My aim was a crystal with a density of 7.539 g/cm³, within 0.200 g/cm³, chosen from 15 crystals that contain oxygen. I calculated each candidate's density in turn with r2SCAN+rVV10 in VASP 6.6.1. Here is the mean atomic mass of each candidate, known in advance:

| candidate | mean atomic mass (u) |
|---|---|
| CrWO6 (Amm2) | 41 |
| LiTaO3 (R3c) | 47 |
| KNaTa2O6 (Amm2) | 52 |
| Ge3SnO6 (R3) | 43 |
| Mg2ZnCu3O6 (Pm) | 33 |
| CaMgC2O6 (R-3) | 18 |
| GdAlO3 (P3m1) | 46 |
| Lu2Ge2O5 (P-3m1) | 64 |
| GePbO2 (P4mm) | 78 |
| LiCu3O2 (R-3m) | 38 |
| Zr4GeO10 (I4/mmm) | 40 |
| IrTeO (P3m1) | 112 |
| GeSnO2 (Pmn2_1) | 56 |
| WGeO4 (Pnna) | 53 |
| LiHg3O2 (R-3m) | 107 |

Earlier results offer a useful hint for crystals that contain oxygen. Those with a higher mean atomic mass mostly also have a higher density, so I chose with that in mind.

1. I started with KNaTa2O6, which gives 6.933 g/cm³.
2. The value is too low, so the next candidate has a higher mean atomic mass: Lu2Ge2O5, at 64 u, giving 7.614 g/cm³.

With this, the search is over: this crystal is the one I was after.